### Looking for the strain along [010] under uniaxial stress that gives EuScMn4P4 (P2/m) the wanted mean nearest-neighbour distance

Looking for the strain along [010] under uniaxial stress that puts the mean nearest-neighbour distance of EuScMn4P4 (P2/m) at 2.3759 Å to within 0.0004 Å, using SevenNet-0 calculations in SevenNet. The available settings are limited to 0, +0.8, +1.6 and +2.4 %, and the answer must be sought among these.

Starting point 0 %, result 2.3691 Å. With the value too low and knowing that stretching a crystal usually moves its atoms apart, we step over to +0.8 %. That run gives 2.3727 Å.

A straight line through the last two runs hits the target at about +1.51 %. The nearest available setting is +1.6 %, which gives 2.3761 Å. That is within the tolerance, so the search stops here after three runs.